The strain along [110] under uniaxial stress at which the minimum direct gap of ZrSO (P4/nmm) comes to 0.52 eV, within 0.01 eV, is sought. Calculations were performed with PBEsol in VASP 6.6.1. No settings other than -3, -2, -1 and 0 % were considered in the calculations.

At 0 %, the first run yields 0.60 eV.

A value that was too high was obtained in the first run, which used one of the two extreme settings. The remaining candidates all lay on one side, and -1 % was taken next. The result was 0.56 eV.

The last two runs, joined by a straight line, place the target at about -2.0 %. At -2 %, the nearest setting available, 0.52 eV is obtained.

This value lies within the tolerance, so the search was concluded after three runs.